**Crystals that contain indium: screening by product of resistivity and mean free path**

Among 14 crystals that contain indium, one with a product of resistivity and mean free path of 8.3 ×10⁻¹⁶ Ω m² within 0.3 ×10⁻¹⁶ Ω m² is sought. PBEsol calculations in VASP 6.6.1 treat one candidate at a time.

The table lists the Fermi velocity of every candidate, taken from earlier calculations.

```
candidate              mean Fermi velocity (×10⁵ m/s)
InCu2Au (P-3m1)                                  9.22
TiIn2 (I4/mmm)                                   3.80
Zr3In (I4/mmm)                                   3.12
InNiAu2 (P4/mmm)                                 5.36
InAuBi (half-Heusler)                            8.06
InBi (P4/mmm)                                    9.79
Mg3In (Cu3Au type)                              10.41
InPd2Sb (P-6m2)                                  7.33
InMo3 (P4/mmm)                                   3.31
Li2InCu (Heusler)                               10.51
LiInAg2 (Heusler)                               12.64
InCuAu2 (I4/mmm)                                13.24
InCu2 (P6/mmm)                                  11.10
InAu2Sn (P3m1)                                  10.03
```

Among crystals that contain indium, a higher Fermi velocity has mostly gone with a smaller product of resistivity and mean free path in earlier results. The choice of the next candidate relies on this, within crystals that contain indium only.

1. First candidate: InBi, giving 9.4 ×10⁻¹⁶ Ω m².
2. The result exceeds the target. Next is Li2InCu, whose Fermi velocity is higher at 10.51 ×10⁵ m/s, and it gives 8.6 ×10⁻¹⁶ Ω m².

The search stops here, since this crystal meets the target. Total: two runs.